The goal is an effective hole mass of 1.705 mₑ, with a tolerance of 0.060 mₑ. We go through 12 crystals of four elements one at a time and calculate the effective hole mass with PBEsol+D3(BJ) in SIESTA.

From earlier calculations, the band gap of every candidate is already known:

| candidate | band gap (eV) |
|---|---|
| MgZnGe2As4 (I-4) | 0.4 |
| Cd3HgSe2S2 (Pmm2) | 0.5 |
| Cd4Te2SeS (Cm) | 0.6 |
| K5AuAsP (P6_3mc) | 0.7 |
| ZnCdC2O6 (R-3) | 3.4 |
| AlBSbP (P3m1) | 0.6 |
| AlGaInP3 (Cm) | 1.4 |
| Zn3HgSe2S2 (Pmm2) | 0.9 |
| Mg2HgTe2Se (I-4m2) | 1.0 |
| Mg2Hg2Se3S (Fmm2) | 0.9 |
| Al4InSb2As3 (Cm) | 1.1 |
| BaZnC2O6 (R-3m) | 3.0 |

For crystals of four elements, earlier results indicate that the band gap and the effective hole mass mostly rise together. The search therefore picks candidates by their band gap. The first candidate is Mg2Hg2Se3S, with an effective hole mass of 0.252 mₑ. This is too low, so the next candidate has a larger band gap: BaZnC2O6, at 3.0 eV. It gives 1.742 mₑ. That identifies the crystal in question, which ends the search after two runs.